Bulk modulus among crystals that contain sodium

Calculations with PET-OMAD-S in UPET 0.3.1, done one candidate at a time, are used to find which of 12 crystals that contain sodium has a bulk modulus of 38.86 GPa within 0.70 GPa.

Known values of the mean nearest-neighbour distance from earlier calculations are collected for all candidates here.

```json
[
  {"candidate": "K2NaInF6", "structure": "Fm-3m", "mean nearest-neighbour distance (Å)": 2.2820},
  {"candidate": "Na4Au2SeC", "structure": "Amm2", "mean nearest-neighbour distance (Å)": 2.4972},
  {"candidate": "NaZnAs", "structure": "P4/nmm", "mean nearest-neighbour distance (Å)": 2.7305},
  {"candidate": "Na8SeS3", "structure": "Pm-3m", "mean nearest-neighbour distance (Å)": 2.8384},
  {"candidate": "Na2Cd3Se3S", "structure": "R3m", "mean nearest-neighbour distance (Å)": 2.6298},
  {"candidate": "NaH", "structure": "rock salt", "mean nearest-neighbour distance (Å)": 2.3978},
  {"candidate": "NaLiTe", "structure": "P4/nmm", "mean nearest-neighbour distance (Å)": 2.8997},
  {"candidate": "Rb2NaInF6", "structure": "Fm-3m", "mean nearest-neighbour distance (Å)": 2.2997},
  {"candidate": "K2Na3Cl5", "structure": "I4/mmm", "mean nearest-neighbour distance (Å)": 2.8145},
  {"candidate": "NaZn2", "structure": "P6/mmm", "mean nearest-neighbour distance (Å)": 2.7445},
  {"candidate": "NaBiSe2", "structure": "R-3m", "mean nearest-neighbour distance (Å)": 2.9579},
  {"candidate": "NaLiGe2", "structure": "C2", "mean nearest-neighbour distance (Å)": 2.6786}
]
```

In earlier results for crystals that contain sodium, crystals whose mean nearest-neighbour distance is larger mostly had a lower bulk modulus. The search follows this rule within the family.

A first calculation, for Na8SeS3, yields 28.63 GPa. With the result too low, Na4Au2SeC is chosen for its smaller mean nearest-neighbour distance of 2.4972 Å. It returns 36.94 GPa. The last two points, taken on a straight line, suggest a mean nearest-neighbour distance of about 2.4184 Å. The best remaining match is NaH, with 2.3978 Å, and its result is 22.32 GPa. The rule of thumb fails for NaH, whose result moved away from the target. The search continues with this in mind, as mean nearest-neighbour distance is not all that matters. With the result too low, K2NaInF6 is chosen for its smaller mean nearest-neighbour distance of 2.2820 Å. It returns 40.56 GPa. Joining the two latest results by a straight line points to a mean nearest-neighbour distance of roughly 2.2928 Å. Rb2NaInF6, with 2.2997 Å, is nearest among those left and yields 39.21 GPa. That value meets the target of 38.86 GPa, so this crystal is the one looked for.